Matching a target maximum atomic spin moment within crystals that contain germanium

Which of these 16 crystals that contain germanium has a maximum atomic spin moment of 4.3 μB, within 0.2 μB? I answered this with PBE+U calculations in VASP 6.6.1, one candidate after another. I list the volume per atom of each candidate here, as known from earlier calculations.

```json
[
  {"candidate": "Cr2GeO5", "structure": "Cmc2_1", "volume per atom (Å³)": 12.58},
  {"candidate": "Eu3Si3Ge2", "structure": "P-62c", "volume per atom (Å³)": 25.19},
  {"candidate": "CrCdGeO5", "structure": "C2/c", "volume per atom (Å³)": 12.25},
  {"candidate": "Cs2CrGe3O9", "structure": "P-1", "volume per atom (Å³)": 15.85},
  {"candidate": "Ba3CoGe5O14", "structure": "P321", "volume per atom (Å³)": 14.95},
  {"candidate": "Mn2GeO4", "structure": "P2_12_12_1", "volume per atom (Å³)": 12.70},
  {"candidate": "Gd3RhSiGe", "structure": "Pnma", "volume per atom (Å³)": 23.70},
  {"candidate": "TlFeGeO4", "structure": "P2_13", "volume per atom (Å³)": 19.40},
  {"candidate": "Mn3NiGeO7", "structure": "P6_3", "volume per atom (Å³)": 11.34},
  {"candidate": "Gd3CoGe2", "structure": "Pnma", "volume per atom (Å³)": 23.20},
  {"candidate": "LuCoGe2O7", "structure": "Cmme", "volume per atom (Å³)": 11.07},
  {"candidate": "EuFe4Co2Ge6", "structure": "Cmcm", "volume per atom (Å³)": 14.09},
  {"candidate": "GdCoSi2Ge", "structure": "Cmmm", "volume per atom (Å³)": 17.34},
  {"candidate": "Na2Ni2Ge2O7", "structure": "Ama2", "volume per atom (Å³)": 13.69},
  {"candidate": "Gd4Ir3Ge8", "structure": "Pmm2", "volume per atom (Å³)": 20.52},
  {"candidate": "EuCo9Ge4", "structure": "I4/mcm", "volume per atom (Å³)": 13.26}
]
```

Among crystals that contain germanium, a larger volume per atom has mostly gone with a larger maximum atomic spin moment in earlier results, so I let that guide which candidate to try.

1. For Gd3RhSiGe, the first candidate, I get 7.0 μB.
2. The result is too high. Next is GdCoSi2Ge, whose volume per atom is smaller at 17.34 Å³, and it gives 6.9 μB.
3. Too high, so I move to a smaller volume per atom and pick Mn3NiGeO7 (11.34 Å³). The result is 4.3 μB.

I stopped here, since this crystal fits the target of 4.3 μB.